### Tuning the minimum optical phonon frequency of NaCNO (R3m) through the pressure

Using PBEsol in VASP 6.6.1, we look for the pressure that brings the minimum optical phonon frequency of NaCNO (R3m) to 142 cm⁻¹, within 3 cm⁻¹. Keep in mind, though, that runs are possible at 0, 2.5, 5, 7.5 and 10 GPa and nowhere in between.

Our opening run at 5 GPa yields 152 cm⁻¹.

That's above the target. Since one run can't tell us the direction, we add a run at 10 GPa, which gives 171 cm⁻¹.

A straight line through the last two runs reaches the target at about 2.4 GPa. The nearest setting we can use is 2.5 GPa, and it gives 140 cm⁻¹.

That is within the tolerance of the target, so the search stops here.

Here are all of those runs again, listed in the order we did them.

```
pressure (GPa)  min. optical phonon at Γ (cm⁻¹)
5                                           152
10                                          171
2.5                                         140
```